Finding the biaxial strain in the (0001) plane that gives Na3LiS4 (P-3m1) the minimum direct gap we want

We now use GPAW 26.7.0 and LDA to find out at what biaxial strain in the (0001) plane the minimum direct gap of Na3LiS4 (P-3m1) comes to 1.129 eV, allowing a tolerance of 0.010 eV. Note for beginners: the structures were not relaxed with the same method. That step was done beforehand with PBEsol. We are limited to a fixed set of settings here, namely -2.4, -1.2, 0, +1.2 and +2.4 %, so no other values can be chosen.

A first run at 0 % returns 1.188 eV.

We are above the target, and we cannot tell from one result which way to go. A run at −2.4 % gives 1.057 eV.

A linear estimate from the last two runs points to about −1.1 %. The nearest setting we can use is −1.2 %, and it gives 1.127 eV.

That falls within the tolerance, and the search is complete.